For WMoSi2Ge2 (Cm), I'm looking for the biaxial strain in the (001) plane that gives a mean nearest-neighbour distance of 2.616 Å ± 0.002 Å, using PBEsol in SIESTA. Calculations were possible at -2, -1, 0, +1 and +2 %, and at no other settings.

Starting at -2 % gives 2.592 Å. Stretching a crystal usually moves its atoms apart. Given that the value is too low, 0 % is the sensible next setting, and it gives 2.621 Å. The target lies between the results at -2 % and 0 %, so next is -1 %, between them. It gives 2.609 Å. No setting hits the target. -1 % and 0 % are neighbours and their results bracket 2.616 Å, yet both fall outside the tolerance. Best of the two is 0 % at 2.621 Å. Interpolating linearly, the target would be reached near -0.4 %.